For FePd (R-3m), the biaxial strain in the (0001) plane is to be found at which the density of states near the Fermi level equals 0.75 states/eV per atom within 0.01 states/eV per atom. Runs are made with PBEsol in VASP. No settings other than -3, -2, -1 and 0 % are available for runs.

At 0 %, a value of 0.84 states/eV per atom is obtained. The first run was made at an extreme of the available settings, and the value obtained was too high. Only the settings on one side therefore remain, and −2 % is taken next. It gives 0.75 states/eV per atom. With this result inside the tolerance, the search is complete after two runs.